Which of 13 crystals that contain tin has a mean nearest-neighbour distance of 1.8833 Å, within 0.0300 Å? The mean nearest-neighbour distance is calculated with SevenNet-0+D3(BJ) in SevenNet 0.13.0, one candidate at a time.

Each candidate's mean atomic mass is known from the outset and appears in the table below.

```
candidate     structure  mean atomic mass (u)
ZnSnN2              R3m                 53.03
ZrSnS4             P2/m                 56.36
Si7SnC8             R3m                 25.71
BaSr2MgSn2O8      P-3m1                 50.16
ZnBeGeSnP4          I-4                 48.70
Hf2GeSnO8          Cmm2                 56.36
Ga4SiSnO10         Amm2                 36.60
Si2GeSnO8            C2                 31.29
Ca2SnPbF8          P4mm                 46.50
HgSnSe2             R3m                119.31
NaLaSn2O6         Fm-3m                 49.53
Zr2SiSnO8          Imm2                 38.10
ZnSnO2             Imma                 54.02
```

Earlier results for crystals that contain tin show that those with a higher mean atomic mass mostly also have a larger mean nearest-neighbour distance, and this guides the choice among the candidates. The search starts with Hf2GeSnO8, which gives 1.9892 Å. Since the value is too high, the next candidate should have a lower mean atomic mass. ZnBeGeSnP4, with 48.70 u, gives 2.2377 Å. Despite its mean atomic mass, ZnBeGeSnP4 leaves the value further from the target than before. The guide is imperfect, and the search goes on from here. With the value above the target, Si7SnC8 is chosen for its lower mean atomic mass of 25.71 u. Its result is 1.8963 Å. At 1.8963 Å, the value for Si7SnC8 satisfies the requirement, after three runs in all.